Screening of crystals of space group P-4m2 for maximum zone-centre phonon frequency without LO shift

Among 12 crystals of space group P-4m2, a crystal with a maximum zone-centre phonon frequency without LO shift of 839 cm⁻¹ within 10 cm⁻¹ is sought. The maximum zone-centre phonon frequency without LO shift is obtained for one candidate after another from rev-vdW-DF2 calculations in CP2K 2026.2. The candidates and their mean nearest-neighbour distance, as obtained in earlier calculations, are listed in the table below.

| candidate | mean nearest-neighbour distance (Å) |
|---|---|
| AlInP2 | 2.4367 |
| AlInBi2 | 2.8470 |
| Cd2TeSe | 2.7411 |
| B2AsN | 1.7891 |
| AgInTe2 | 2.8141 |
| SiGe3 | 2.4523 |
| InAlSb2 | 2.7481 |
| ZnCdSe2 | 2.5423 |
| Hg2TeSe | 2.7705 |
| Zn2SeS | 2.3921 |
| LiInTe2 | 2.7578 |
| SiGe7 | 2.4782 |

Earlier results for crystals of space group P-4m2 show that those with a larger mean nearest-neighbour distance mostly have a lower maximum zone-centre phonon frequency without LO shift. This guides the choice of the next candidate.

For AlInBi2, the first candidate, the calculated maximum zone-centre phonon frequency without LO shift is 265 cm⁻¹. The result lies below the target, so Zn2SeS is taken next because of its smaller mean nearest-neighbour distance of 2.3921 Å. It gives 280 cm⁻¹. To raise the result, the next crystal has a smaller mean nearest-neighbour distance: B2AsN, at 1.7891 Å. Its calculation gives 836 cm⁻¹. This is the crystal that was sought, and the search ends.